Search over share of Zr replaced by Sc for a target volume per atom of ZrB2 (P6/mmm)

The aim is to find the share of Zr replaced by Sc at which ZrB2 (P6/mmm) has a volume per atom of 9.91 Å³ to within 0.01 Å³. Each run is a PBEsol calculation in Quantum ESPRESSO. The accessible settings are limited to 0, 33.3, 66.7 and 100 %.

We start at 100 % and obtain 9.83 Å³.

Since the first run, at the extreme setting, came out too low, the search can only move in one direction. 66.7 % comes next and gives 9.91 Å³. This meets the target within the tolerance, which ends the search.